# A survey of crystals that contain fluorine for a prescribed volume per atom

The search covers 12 crystals that contain fluorine, of which one with a volume per atom of 12.32 Å³, to within 0.30 Å³, is required. Each candidate is calculated individually with vdW-DF in SIESTA 5.4.2.

The following table lists the candidates together with their known mean atomic mass.

\begin{tabular}{lrr}
\hline
candidate & structure & mean atomic mass (u) \\
\hline
CaLiAlF6 & P312 & 20.9 \\
CsRbGeF6 & P3m1 & 45.0 \\
CaLiAlF6 & P-31c & 20.9 \\
CaF2 & Pmc2\_1 & 26.0 \\
BaF2 & fluorite & 58.4 \\
Na3Ag2F5 & Immm & 38.0 \\
Rb2SiF6 & Fm-3m & 34.8 \\
PbF2 & fluorite & 81.7 \\
BaF2 & Pnma & 58.4 \\
Li3Ag2F5 & Immm & 33.2 \\
CaF2 & fluorite & 26.0 \\
NaLi2Ag2F5 & Imm2 & 34.8 \\
\hline
\end{tabular}

Among crystals that contain fluorine, a higher mean atomic mass has in earlier results mostly gone together with a larger volume per atom. The search draws on this tendency. The first calculation, for BaF2 (Pnma), gives a volume per atom of 18.84 Å³. This result is too high, so a crystal with a lower mean atomic mass is taken next: CaLiAlF6 (P312), with a mean atomic mass of 20.9 u. It gives 12.46 Å³. The result matches the target of 12.32 Å³, so this crystal is the one sought.